A hunt through crystals that contain zinc for a given mean nearest-neighbour distance

We have 14 crystals that contain zinc and want one with a mean nearest-neighbour distance of 2.308 Å, give or take 0.030 Å. Each candidate gets its own r2SCAN calculation in VASP 6.6.1.

For each candidate, the table lists the mean atomic mass, which is known beforehand.

| candidate | structure | mean atomic mass (u) |
|---|---|---|
| ZnSnN2 | R3m | 53.0 |
| MgZn3Sb2S | P4/mmm | 70.9 |
| Ca10ZnCdO12 | C2/m | 32.1 |
| ZnMoN2 | P6_3/mmc | 47.3 |
| ZnBeSi2As4 | I-42m | 53.8 |
| Zn3BeS4 | R3m | 41.7 |
| ZnCdCu2O4 | Pm | 46.1 |
| Zn2Cd4Se5S | P3m1 | 83.9 |
| MgZn2S3 | Cc | 41.9 |
| HfZnSb | half-Heusler | 121.9 |
| ZnF2 | Pbcn | 34.5 |
| Zn2SeO | P3m1 | 56.4 |
| Zn2Pb3Se2S3 | Cm | 100.6 |
| Na2ZnSnSe3S | Cm | 62.4 |

For crystals that contain zinc, earlier results link the two properties: where the mean atomic mass is higher, the mean nearest-neighbour distance is mostly larger too. That pattern steers the search. For Zn3BeS4, the first candidate, the calculation returns 2.245 Å. Since the value lies below the target, we choose ZnMoN2 for its higher mean atomic mass, 47.3 u. Its result is 2.134 Å. ZnMoN2 goes the wrong way, which shows that the mean atomic mass alone does not decide the outcome. We carry on. To raise the value, we try Na2ZnSnSe3S, with a mean atomic mass of 62.4 u, which is higher. It returns 2.556 Å. A linear estimate from the last two results points to a mean atomic mass near 53.5 u. The closest candidate left is ZnBeSi2As4, at 53.8 u, which yields 2.300 Å. This is the crystal the search is after, found after four runs.